At which strain along [010] under uniaxial stress does the Fermi velocity of ZrTiH2 (Pmmm) come to 2.761 ×10⁵ m/s, within 0.006 ×10⁵ m/s? Calculations with PBEsol in VASP 6.6.1 answer this. Calculations can be carried out for 0, +1, +2 and +3 % only, and at no other setting.

The search starts at 0 %, which gives 2.892 ×10⁵ m/s. Result of the first run, made at an extreme setting: too high. This leaves settings on one side only. +1 % is run next and gives 2.867 ×10⁵ m/s. The result moved toward the target but did not reach it, so the search continues to +3 %, which gives 2.763 ×10⁵ m/s. The result meets the target of 2.761 ×10⁵ m/s within tolerance. The search ends after three runs.